The question was which of 14 crystals that contain niobium has a formation energy of -1.42 eV/atom, within 0.08 eV/atom. We calculated the formation energy for one candidate at a time with r2SCAN in the unnamed plane-wave code. We used the known mean atomic mass of the candidates, listed here.

```
candidate  structure  mean atomic mass (u)
Ta3Nb4VN8         Cm                    67
TaNbGe4         F222                    94
Ta3Nb          Fm-3m                   159
Ti2Nb2CN3       P4mm                    42
TaNbN2          P3m1                    75
TaNbH2O6         R-3                    37
NbW             Cmmm                   138
Nb2PtIrW4         Pm                   164
ScNbB4        P6/mmm                    30
Nb4As3C         P3m1                    76
NbWO4          I-4m2                    57
NbAlC         P4/nmm                    44
Nb3AlCu2      P4/mmm                    72
TaNbW2        P4/mmm                   160
```

Among crystals that contain niobium, a higher mean atomic mass had mostly gone with a higher formation energy in earlier results, and we chose candidates accordingly.

The first candidate was TaNbN2, and its formation energy came out as -0.90 eV/atom. This was too high, so a crystal with a lower mean atomic mass came next: Ti2Nb2CN3, whose mean atomic mass is 42 u. It gave -1.40 eV/atom. This was the crystal we were looking for, so the search ended after two runs.